Calculations with HSE06 in VASP 6.6.1 were used to find the volume per atom at which the band gap of LiCl (rock salt) is 7.88 eV, within 0.04 eV. There are no runs outside 16.204, 16.699, 16.871, 16.872 and 17.066 Å³, so intermediate settings cannot be checked.

I began at 16.699 Å³ and got 7.79 eV. The value is below target. To find the direction, a second run at 16.871 Å³ gives 7.75 eV. From a linear estimate the target lies at about 16.312 Å³, so next is 16.204 Å³, the closest available. It gives 8.01 eV. The search ends without a setting inside the tolerance. 7.88 eV lies between the results of the neighbouring settings 16.204 Å³ and 16.699 Å³. Of the two, 16.699 Å³ is closer, with 7.79 eV. Drawing a straight line between both results gives about 16.497 Å³ at the target.